# Which pressure gives NbN (wurtzite) the right Fermi velocity

Here we're looking for the pressure that gives NbN (wurtzite) a Fermi velocity of 3.249 ×10⁵ m/s, within 0.004 ×10⁵ m/s. The calculations are done with PBEsol in GPAW 26.7.0. The runs are limited to 0, 3, 6 and 9 GPa, with nothing in between.

The first run, at 0 GPa, gives 3.307 ×10⁵ m/s. Here the first run already used the outermost setting and landed too high. With only one side left to try, we take 6 GPa, and the result is 3.251 ×10⁵ m/s. That lands inside the tolerance around the target of 3.249 ×10⁵ m/s, so we stop.